A worked search through crystals with the zinc-blende structure for a given lattice parameter a

Among 11 crystals with the zinc-blende structure, the one with a lattice parameter a of 5.64 Å is to be found, to within 0.03 Å. The candidates are calculated one at a time in VASP with PBE. For all candidates, the mean atomic mass is known in advance. It is given in the table below.

\begin{tabular}{lr}
\hline
candidate & mean atomic mass (u) \\
\hline
TbW & 171.38 \\
GaMo & 82.84 \\
GaP & 50.35 \\
GaN & 41.87 \\
GaAs & 72.32 \\
CuI & 95.22 \\
AgCl & 71.66 \\
SrO & 51.81 \\
WPb & 195.52 \\
CoAu & 127.95 \\
LaH & 69.96 \\
\hline
\end{tabular}

In earlier results for crystals with the zinc-blende structure, crystals with a higher mean atomic mass mostly showed a larger lattice parameter a. Candidates are therefore picked with this trend in mind.

A value of 4.55 Å is obtained for GaN, the first candidate. The value is too low. The next candidate is therefore TbW, whose mean atomic mass of 171.38 u is higher, and 6.37 Å is found for it. By a linear estimate through the last two points, a mean atomic mass of about 119.43 u would be needed. Of the candidates not yet calculated, CoAu comes nearest, at 127.95 u, and its result is 5.63 Å. This crystal is therefore the one that was looked for, and the search is complete.